The question here is which biaxial strain in the (001) plane gives Ag3Pt (Cu3Au type) a mean nearest-neighbour distance of 2.893 Å, within 0.001 Å. It is answered by a series of PW91 calculations in ABINIT 10.8.3. Calculations are available only at the settings 0, +0.75, +1.5 and +2.25 %.

The initial run is made at +2.25 % and gives 2.877 Å.

The result of the first run, made at an end of the range, is too low. Only settings on one side are left, and +1.5 % comes next, giving 2.881 Å.

The last step went in the right direction but not far enough, so the next run is made further on, at +0.75 %. It gives 2.886 Å.

The last two results, joined by a straight line, point to about -0.30 %. Since the nearest available setting is 0 %, the next run is made there. It gives 2.893 Å.

Since this value is within the tolerance of the target value, no further runs are needed.